Among 13 films with (001) faces that contain oxygen, one was sought whose electron affinity came to 4.39 eV, to within 0.10 eV. The candidates were calculated one by one with PBE0@PBE, using GPAW 26.7.0. All structures used here had first been relaxed with r2SCAN. Earlier calculations had already given the band gap for every candidate. These values are collected below.

| candidate | crystal structure | film | band gap (eV) |
|---|---|---|---|
| CsClO4(001) | F-43m | 16.2 Å | 8.08 |
| HfSnO4(001) | P2_1/c | 10.7 Å | 4.90 |
| ZnSi2SnO6(001) | C2/c | 7.7 Å | 5.02 |
| YNbO4(001) | P2/c | 10.5 Å | 6.28 |
| LaLuO3(001) | P2_1/m | 13.3 Å | 4.92 |
| Al2Si2O7(001) | C2/c | 4.4 Å | 6.27 |
| HfO2(001) | Pbca | 15.2 Å | 6.29 |
| AgReO4(001) | I4_1/a | 11.6 Å | 4.49 |
| TaNO(001) | P2_1/c | 10.3 Å | 3.85 |
| MgGeO2(001) | Pnma | 15.1 Å | 2.98 |
| SiGeO4(001) | P-42_1m | 11.2 Å | 3.71 |
| MgO(001) | rock salt | 6.3 Å | 5.77 |
| Hf2N2O(001) | C2/c | 4.8 Å | 2.18 |

Previous results had indicated that, among films with (001) faces that contain oxygen, a larger band gap usually meant a smaller electron affinity, and candidates were chosen with this in view.

The first candidate was YNbO4(001), whose electron affinity came out at 2.48 eV.

The result fell short of the target, and a candidate with a smaller band gap was chosen, TaNO(001) at 3.85 eV. This gave 4.18 eV.

A straight line through the last two results put the target at a band gap of about 3.55 eV. Of the candidates left, SiGeO4(001) came nearest, at 3.71 eV, and it gave 4.42 eV.

It was thus the crystal that had been looked for, with a result matching the target of 4.39 eV.